What pressure gives NbN (rock salt) the lattice parameter a we want?

At which pressure does the lattice parameter a of NbN (rock salt) reach 4.424 Å, give or take 0.003 Å? Calculations with rVV10 in the unnamed code can answer that. Only 0, 4, 8 and 12 GPa are available as settings for the runs.

To begin with, a run at 0 GPa gives 4.460 Å.

Physics gives a clear hint here, since pressure usually shortens the lattice parameters. As the value so far is too high, the next step is 4 GPa, which yields 4.441 Å.

The last two runs, joined by a straight line, reach the target at roughly 7.6 GPa. So the next run is at 8 GPa, the nearest setting available, giving 4.422 Å.

This meets the target of 4.424 Å within the tolerance, so no further runs are needed. In all, the search took three runs.

The following table gathers the runs from start to finish, in the order they were made.

```
pressure (GPa)  a (Å)
0               4.460
4               4.441
8               4.422
```